Target: a minimum direct gap of 2.684 eV for YNbO4 (P2_1), within 0.020 eV. Variable: biaxial strain in the (100) plane. Method: PBEsol in VASP 6.6.1. The available settings are limited to -2.4, -1.6, -0.8 and 0 %.

The search begins at 0 %, with a result of 2.877 eV.

Run one sat at the edge of the available settings and came out too high. With one side left to search, -1.6 % is next. Result: 2.695 eV. The result lies within tolerance. Total: two runs.